Selection by density among crystals of space group I-4m2

The task is to find which of 14 crystals of space group I-4m2 has a density of 5.17 g/cm³, within 0.20 g/cm³. The density is calculated for one candidate at a time with MACE-MPA-0 in MACE.

The mean atomic mass of each candidate, known beforehand, is given in the table below.

<table>
<tr><th>candidate</th><th>mean atomic mass (u)</th></tr>
<tr><td>Ga2InSbP2</td><td>73</td></tr>
<tr><td>GaGeSbSe4</td><td>83</td></tr>
<tr><td>PtSiGe</td><td>99</td></tr>
<tr><td>ZrTi2NbO8</td><td>34</td></tr>
<tr><td>YScIn2N4</td><td>52</td></tr>
<tr><td>ZrTiSi2O8</td><td>27</td></tr>
<tr><td>HfVNiSi2</td><td>69</td></tr>
<tr><td>VFeO4</td><td>28</td></tr>
<tr><td>TaSi2AsO8</td><td>37</td></tr>
<tr><td>Al5Sb3As2</td><td>65</td></tr>
<tr><td>ScAl2Ga4InN8</td><td>38</td></tr>
<tr><td>SmGa3Au</td><td>111</td></tr>
<tr><td>Mg3Se2S</td><td>44</td></tr>
<tr><td>Al3As2P</td><td>44</td></tr>
</table>

The choice is guided by a trend seen in earlier results for crystals of space group I-4m2: where the mean atomic mass is higher, the density is mostly higher as well.

1. The search began with YScIn2N4. Its density came out as 6.64 g/cm³.
2. The value lies above the target. The next calculation was for ZrTi2NbO8, which has a lower mean atomic mass (34 u), and the result was 4.58 g/cm³.
3. The straight line through the two latest results met the target at a mean atomic mass of about 39 u, and ScAl2Ga4InN8, at 38 u, was the nearest candidate left. It gave 5.13 g/cm³.

The result matches the target of 5.17 g/cm³, so this is the crystal that was looked for. The search took three runs.